Question: which of 12 films that contain oxygen has an electron affinity of 4.15 eV, within 0.20 eV? The electron affinity is calculated with PBE in SIESTA 5.4.2, one candidate at a time.

Each candidate's band gap, taken from earlier calculations:

<table>
<tr><th>candidate</th><th>crystal structure</th><th>film</th><th>band gap (eV)</th></tr>
<tr><td>HfGeO4(100)</td><td>Cmmm</td><td>13.1 Å</td><td>0.91</td></tr>
<tr><td>TiGeO4(100)</td><td>Cmmm</td><td>6.5 Å</td><td>2.32</td></tr>
<tr><td>TaGaO4(010)</td><td>Pmc2_1</td><td>15.0 Å</td><td>2.80</td></tr>
<tr><td>Ba2LaNbO6(010)</td><td>C2/m</td><td>9.2 Å</td><td>2.29</td></tr>
<tr><td>InGaZnO4(11-20)</td><td>R3m</td><td>6.7 Å</td><td>1.59</td></tr>
<tr><td>Li2AlGaO4(010)</td><td>C2/m</td><td>7.2 Å</td><td>2.44</td></tr>
<tr><td>Ta2O5(110)</td><td>Cmmm</td><td>7.4 Å</td><td>2.65</td></tr>
<tr><td>ZnBeO2(110)</td><td>I-42d</td><td>6.1 Å</td><td>2.78</td></tr>
<tr><td>TaNbO5(010)</td><td>P2_1/m</td><td>9.6 Å</td><td>1.96</td></tr>
<tr><td>TaAlO4(001)</td><td>P2/c</td><td>4.9 Å</td><td>2.67</td></tr>
<tr><td>HfSnO4(100)</td><td>Cmmm</td><td>10.3 Å</td><td>0.96</td></tr>
<tr><td>Y2O3(0001)</td><td>R-3c</td><td>10.1 Å</td><td>2.88</td></tr>
</table>

Among films that contain oxygen, those whose band gap is larger have mostly shown a smaller electron affinity in earlier results. The search uses this as a guide.

First candidate: Ta2O5(110), with an electron affinity of 3.92 eV. Since the result falls short of the target, the next candidate is chosen with a smaller band gap. This is Li2AlGaO4(010), with a band gap of 2.44 eV, and its calculation yields 3.24 eV. Li2AlGaO4(010) breaks the rule of thumb and moves away from the target. Since band gap is not all that counts, the search goes on. Since the result falls short of the target, the next candidate is chosen with a smaller band gap. This is Ba2LaNbO6(010), with a band gap of 2.29 eV, and its calculation yields 2.48 eV. The result for Ba2LaNbO6(010) moved away from the target, against the rule of thumb, so band gap is not all that counts. The search goes on. To go up, the next choice is TaNbO5(010), whose band gap of 1.96 eV is smaller. It gives 4.12 eV. With this result the search has found its crystal, after four runs.